Goal: an electronic permittivity of 10.2, with a tolerance of 0.2. Candidates: 10 crystals of four elements. Method: PBE in the unnamed code, one crystal per run.

The minimum direct gap of every candidate is known from earlier calculations and listed below.

| candidate | minimum direct gap (eV) |
|---|---|
| Zn3CdSeS3 (Cm) | 1.446 |
| Li3AgBrCl3 (I4mm) | 3.231 |
| SrBiSbO6 (P312) | 1.834 |
| Al2InAs2P (Imm2) | 1.305 |
| Li3PSe2S2 (Fmm2) | 1.798 |
| Zr2HfTiO8 (Pmm2) | 2.301 |
| Sc3AlGaN5 (R3m) | 1.573 |
| Sc3Al2GaN6 (R3) | 2.744 |
| Li2CdGeSe4 (I-42m) | 1.323 |
| CsAlBrF2 (Imm2) | 2.966 |

Among crystals of four elements, those with a larger minimum direct gap mostly have a lower electronic permittivity, according to earlier results. The choice follows that.

1. A first run on Li2CdGeSe4 returns an electronic permittivity of 6.3.
2. Below target, so Al2InAs2P is chosen for its smaller minimum direct gap of 1.305 eV. It yields 10.2.

This is the crystal that was looked for.